### Which of the crystals of space group C2/m that contain nitrogen has the wanted band gap

Which of 10 crystals of space group C2/m that contain nitrogen has a band gap of 0.896 eV, within 0.100 eV? The band gap is calculated for one candidate at a time. The calculations use PW91 in Quantum ESPRESSO 7.5. The crystal structures were relaxed beforehand with PBEsol.

The mean atomic mass is already available for all candidates. The table gives it.

| candidate | mean atomic mass (u) |
|---|---|
| Zr5TiN6 | 49 |
| HfMoN2 | 76 |
| ScAlN2 | 25 |
| Sc5InN6 | 35 |
| HfWN2 | 98 |
| Y5InN6 | 54 |
| Al5GaN6 | 24 |
| YAlN2 | 36 |
| Sc5GaN6 | 32 |
| Al5InN6 | 28 |

The choice is guided by earlier results. In crystals of space group C2/m that contain nitrogen, the mean atomic mass and the band gap mostly move in opposite directions. A higher mean atomic mass points to a smaller band gap.

1. The search begins with Al5InN6. The band gap is 3.302 eV.
2. The result is above the target. A crystal with a higher mean atomic mass is needed. Y5InN6 has a mean atomic mass of 54 u, and it gives 0.899 eV.

This crystal meets the target of 0.896 eV. The search is complete.